Screening crystals that contain phosphorus by maximum zone-centre phonon frequency without LO shift

Among 13 crystals that contain phosphorus, we look for one with a maximum zone-centre phonon frequency without LO shift of 446 cm⁻¹ within 20 cm⁻¹, calculating the maximum zone-centre phonon frequency without LO shift with PBE in VASP for one candidate at a time.

Earlier calculations give the volume per atom of each candidate, as the following table lists.

```
candidate,structure,volume per atom (Å³)
La2Be3P4,P-6m2,22.315
AlBSbP,R3m,19.844
Al4In4Sb3AsP4,R3m,27.369
AlB2PN2,I-4m2,9.465
Mg2PBr,P3m1,23.390
PdP2,C2/c,17.099
BaCd2AsP,P4mm,30.687
ScCuP2,P4/nmm,15.127
Ga2In3As4P,Imm2,26.566
Al8AsP7,Pmm2,21.175
SrCd2P2,P-3m1,24.368
In4SbAsP2,Pm,29.666
Al2AsP,R-3m,17.452
```

Among crystals that contain phosphorus, a larger volume per atom mostly goes with a lower maximum zone-centre phonon frequency without LO shift, according to earlier results. The search uses this to pick the next candidate. We calculate SrCd2P2 first and obtain 244 cm⁻¹. Since the result is too low, the next candidate has a smaller volume per atom. We choose PdP2 (17.099 Å³) and obtain 443 cm⁻¹. This gives 443 cm⁻¹ for PdP2, close enough to 446 cm⁻¹, and two runs complete the search.